PBE calculations in GPAW 26.7.0 are run one candidate at a time to find which of 9 crystals that contain boron has a formation energy of -0.1583 eV/atom, within 0.0300 eV/atom. Values of the volume per atom from earlier calculations are collected below for all candidates.

| candidate | volume per atom (Å³) |
|---|---|
| BaB2H2 (P-3m1) | 11.5 |
| Al3GeB5 (Amm2) | 10.6 |
| CrB4 (Pnnm) | 7.4 |
| B2SbN (R3m) | 12.2 |
| BC2N (Pmm2) | 5.9 |
| InBPN (R3m) | 14.1 |
| RuBC (P-6m2) | 9.0 |
| CoNiB (Fmmm) | 8.7 |
| In3B3AsP5 (P3m1) | 18.8 |

The choice is guided by earlier results for crystals that contain boron: those with a larger volume per atom mostly have a higher formation energy. First, Al3GeB5 is calculated, giving 0.2686 eV/atom. Too high. Next comes BC2N, whose volume per atom is smaller at 5.9 Å³, and it gives -0.1585 eV/atom. This matches the target of -0.1583 eV/atom within the tolerance, and after two runs the crystal sought has been found.